### Finding a crystal with a wanted minimum direct gap among crystals of space group Imm2

There are 14 crystals of space group Imm2 to choose from, and the one wanted has a minimum direct gap of 4.3 eV, to within 0.2 eV. Its minimum direct gap is found by calculations with HSE06@PBE in GPAW, done for one candidate after another. The crystal structures used here had been relaxed beforehand with a different method, PBE.

The mean atomic mass of each candidate is already known and is listed in the table below.

| candidate | mean atomic mass (u) |
|---|---|
| Al4GaAs2P3 | 42 |
| CsInBrF2 | 73 |
| Al3SbAs2 | 59 |
| Si2Sn | 58 |
| Al3Ga2As3P2 | 51 |
| LiNO2 | 13 |
| Pb3TeSeS | 143 |
| MgZn2O3 | 34 |
| Hf3Ge3N8 | 62 |
| Sr6SiGeO2 | 66 |
| AlGa2P2N | 40 |
| Al2Ga2InAs5 | 68 |
| NbAlO4 | 31 |
| SrZrAl2O6 | 33 |

For crystals of space group Imm2, previous calculations suggest that a higher mean atomic mass usually goes together with a smaller value of the minimum direct gap. The search made use of this trend. For the first candidate, Si2Sn, the calculated minimum direct gap is 1.2 eV. Since the result is below the target, a crystal with a lower mean atomic mass is chosen next. This is LiNO2, whose mean atomic mass is 13 u, and it gives 4.3 eV. With this value inside the tolerance, this crystal is the one that was looked for.